The minimum direct gap of Cr2O3 (R-3c) should come to 1.499 eV, within 0.003 eV. The question is which biaxial strain in the (0001) plane achieves this. Runs with PBEsol in GPAW are used to find out. Settings are fixed in advance. They are -0.5, 0, +0.5 and +1 %, and runs are possible at these only.

The opening run uses 0 %. It yields 1.456 eV. Too low so far. To find the direction, the next run is at +1 %. The result is 1.504 eV.

Between 0 % and +1 %, the value passes the target. The run at +0.5 % splits that range. It yields 1.497 eV. This is within the tolerance. The search ends. Interpolated between the runs, the value would be exactly 1.499 eV at about +0.643 %.